The question is at which shear strain between [110] and [001] the mean nearest-neighbour distance of CoNi3Si8 (P4/mmm) reaches 2.3023 Å, within 0.0006 Å. Calculations with PBEsol in SIESTA 5.4.2 are used to answer it. Calculations could be carried out only at the following settings: 0, +1.12, +2.25 and +3.38 %.

The series began at 0 %, with a result of 2.3108 Å.

Because the first run was made at the extreme setting and its result was too high, the search can proceed in one direction only. The run at +1.12 % followed and gave 2.3066 Å.

A straight line through the last two runs reaches the target at about +2.3 %. The nearest available setting, +2.25 %, gave 2.3025 Å.

The target is thus met within the tolerance, and the search concludes.